Which of 11 crystals of three elements has a density of 5.6 g/cm³, within 0.3 g/cm³? The density is calculated with PET-MAD-S 1.6 in UPET 0.3.1, one candidate at a time. Already available for every candidate is its mean atomic mass:

```
candidate     structure  mean atomic mass (u)
RbReO4           I4_1/a                    56
LaPd3B            Pm-3m                    94
AlMo6Si            Pm-3                    79
GaInO3               R3                    47
TlAuO2             R-3m                   108
AgSbS2             R-3m                    73
LaPbB12          P4/mmm                    34
ZnPtAs2             R3m                   103
Sc3Al2N5           R-3m                    26
LuAuSn     half-Heusler                   164
NbRuN2            P-3m1                    55
```

Guide for the choice: in earlier results for crystals of three elements, the density was mostly higher where the mean atomic mass was higher.

GaInO3 comes first and gives 6.7 g/cm³.

Since that is too high, LaPbB12, with a lower mean atomic mass of 34 u, is next. Result: 5.4 g/cm³.

It meets the target 5.6 g/cm³, and the search ends with this crystal.